To find which of 12 films that contain aluminium had a work function of 4.14 eV (tolerance 0.04 eV), I calculated the work function candidate by candidate using GPAW 26.7.0 with PBEsol. Earlier calculations had given the mean nearest-neighbour distance for every candidate, listed below.

| candidate | crystal structure | film | mean nearest-neighbour distance (Å) |
|---|---|---|---|
| Zr3Al(0001) | – | 10 Å, Zr at the surface | 2.962 |
| Al3Co2(100) | C2/m | 11.1 Å | 2.374 |
| AlRu(110) | CsCl type | 10.5 Å | 2.568 |
| TiAl3(100) | I4/mmm | 5.7 Å | 2.707 |
| NaAlGe(100) | P4/nmm | 6.2 Å | 2.740 |
| TaAlGa2(100) | I-4m2 | 7.6 Å | 2.672 |
| Al3Co(111) | Cu3Au type | 13.0 Å | 2.566 |
| AlNi3(111) | Cu3Au type | 4.1 Å | 2.423 |
| MnAlGe(100) | P4/nmm | 9.6 Å | 2.477 |
| AlPt(001) | P2_13 | 4.9 Å | 2.510 |
| Li7Al6Cd2(10-11) | – | 11 Å, Cd at the surface | 2.712 |
| Li5Al4(10-10) | P-3m1 | 15.4 Å | 2.697 |

Earlier results for films that contain aluminium showed that those with a larger mean nearest-neighbour distance mostly had a smaller work function, so I used that to guide the choice.

First I calculated AlPt(001). Its work function was 4.79 eV. The result was above the target, so the next candidate needed a larger mean nearest-neighbour distance. I chose NaAlGe(100) (2.740 Å), which gave 3.71 eV. From a linear estimate based on the last two results, the target corresponded to a mean nearest-neighbour distance of roughly 2.648 Å. The closest remaining candidate was TaAlGa2(100), at 2.672 Å, which gave 4.51 eV. The last two points, on a straight line, pointed to a mean nearest-neighbour distance of about 2.703 Å. Among the remaining crystals, TiAl3(100) with 2.707 Å was closest. It gave 4.42 eV. Since the value was too high, I went for Li7Al6Cd2(10-11), with a larger mean nearest-neighbour distance of 2.712 Å. It came out at 4.14 eV. The result was within the tolerance, so the search among the crystals ended here after five runs.